# Looking for the biaxial strain in the (110) plane that gives CdTe (zinc blende) the wanted strain normal to the plane

Task: tune the biaxial strain in the (110) plane until CdTe (zinc blende) has a strain normal to the plane of -0.50 %, within 0.09 %. All runs are PBEsol in GPAW. The available settings are limited to -1, -0.5, +0.5 and +1 %, and the answer must be sought among these.

Starting point +1 %, result -0.91 %.

With the value too low and knowing that a crystal that is stretched in a plane usually gets thinner across it, we step over to +0.5 %. That run gives -0.46 %.

Close enough to -0.50 %, so we're done.

If we interpolate between the runs, the exact value of -0.50 % falls at about +0.544 %.